### Finding the pressure that gives PdTe2 (Pa-3) a target mean nearest-neighbour distance

The target here is a mean nearest-neighbour distance of 2.6781 Å for PdTe2 (Pa-3), accepted within 0.0020 Å. Runs at different values of the pressure are calculated with PBEsol in VASP 6.6.1 until one meets it. Calculations are possible at 0, 1, 2, 3 and 4 GPa. Settings in between these values are not covered.

Starting at 0 GPa, the calculation returns 2.7155 Å. A result that is too high can be corrected with a known relation, namely that pressure usually brings the atoms closer together. Following it, the search continues at 2 GPa, which gives 2.6964 Å. The last two results define a straight line that reaches the target at about 3.9 GPa. Since the closest setting available is 4 GPa, the next run uses it and gives 2.6791 Å. That is close enough to the target of 2.6781 Å, and the search stops after three runs.

All of the runs from the steps above are collected here in the order they were carried out.

```
pressure (GPa)  mean nearest-neighbour distance (Å)
0                                            2.7155
2                                            2.6964
4                                            2.6791
```